The target was a density of states near the Fermi level of 1.24 states/eV per atom, with a tolerance of 0.03 states/eV per atom, and the candidates were 16 crystals that contain copper. Each run used PBEsol in Quantum ESPRESSO 7.5 and covered a single candidate. The volume per atom of each candidate was already known from earlier calculations and is listed below.

| candidate | structure | volume per atom (Å³) |
|---|---|---|
| FeNi2Cu | R3m | 10.8 |
| Ca2CuCl2O2 | I4/mmm | 15.6 |
| NiCu4Ag2 | I4mm | 12.7 |
| CuAg | P4/mmm | 14.0 |
| CuSbTe2 | P3m1 | 30.7 |
| ScCuAs2 | P4/nmm | 16.4 |
| GaCu2IN2 | I-4m2 | 13.4 |
| TaGaNi3Cu3 | Pmmm | 12.0 |
| TaCuW2 | P4mm | 15.1 |
| Ba2CuHgO4 | P4/mmm | 17.9 |
| BaCuPbO4 | I4mm | 13.7 |
| Ni3Cu2 | I4/mmm | 10.7 |
| Ni2CuSn | F-43m | 12.9 |
| Cu3Ag3Sn2 | Pm | 16.1 |
| Al3Cu3Ir2 | P3m1 | 14.1 |
| Cu2PdPtO4 | P2/m | 10.9 |

Earlier data on crystals that contain copper showed a larger volume per atom mostly paired with a lower density of states near the Fermi level. The next candidate was chosen with this in mind. Starting with Al3Cu3Ir2, we found a density of states near the Fermi level of 0.34 states/eV per atom. The last value fell short of the target, so Ni3Cu2, with its smaller volume per atom of 10.7 Å³, was calculated next, giving 1.26 states/eV per atom. The value was close enough to 1.24 states/eV per atom, and the search stopped with this crystal.